## Search over strain along [100] under uniaxial stress for a target band gap in ZrHfO4 (Cmmm)

At which strain along [100] under uniaxial stress does the band gap of ZrHfO4 (Cmmm) reach 6.47 eV, within 0.01 eV? Calculations with GLLB-SC in GPAW answer this question. Before these calculations, all structures had been relaxed with PBEsol. Only the following settings are available for the runs: 0, +1, +2 and +3 %.

Starting at +1 %, the calculation yields 6.64 eV. Too high so far. A single run cannot show the direction, so the next run is at +3 %, which gives 6.47 eV. The target of 6.47 eV is met within the tolerance, and no further runs are needed.